A surface energy of 1.43 J/m², within 0.06 J/m², was sought among 15 films that contain copper by calculating one candidate at a time with r2SCAN in the unnamed plane-wave code.

Values of the mean nearest-neighbour distance, obtained in earlier calculations, are available for all candidates and are listed below.

```
candidate,crystal structure,film,mean nearest-neighbour distance (Å)
SrCu2N2(110),P2/m,5.0 Å,1.9886
CuO(101),P4_2/mmc,5.1 Å,1.8354
Mg2InCuS4(100),I-42m,8.4 Å,2.3865
ThCu2Si2(100),P4/nmm,8.2 Å,2.5004
Al2NiCu(110),P4/mmm,4.1 Å,2.4617
CuSn(10-10),NiAs type,7.1 Å,2.5302
ZnCuAgPt(110),Pmm2,8.9 Å,2.6015
Cu4Pd(010),I4/m,5.5 Å,2.5118
HfCu2Se3(110),C2/m,7.5 Å,2.3810
Ba2Cu3O5(100),Cmmm,5.9 Å,2.0229
TiCu(110),P4/nmm,8.8 Å,2.5305
Sr2CoCu2S2O2(100),I4/mmm,3.8 Å,2.2097
Cu2PS4(101),I-42m,13.8 Å,2.1048
Sr2Cu3O5(100),Cmmm,7.8 Å,1.9962
Al6Cu3Ir(11-20),P3m1,6.2 Å,2.4603
```

The selection was guided by earlier results for films that contain copper, in which a larger mean nearest-neighbour distance is mostly accompanied by a higher surface energy.

1. For TiCu(110), the first candidate, the calculation gave 2.01 J/m².
2. The target having been exceeded, Sr2CoCu2S2O2(100) was chosen for its smaller mean nearest-neighbour distance of 2.2097 Å. Its calculation gave 0.74 J/m².
3. The two most recent results, joined by a straight line, point to a mean nearest-neighbour distance of roughly 2.3840 Å. Mg2InCuS4(100), with 2.3865 Å, is the nearest remaining candidate, and its calculation gave 1.24 J/m².
4. According to a linear estimate, a mean nearest-neighbour distance of about 2.4537 Å is required. The nearest candidate left is Al6Cu3Ir(11-20), at 2.4603 Å, which gave 1.45 J/m².

The search was accordingly concluded, this crystal being the one that was looked for.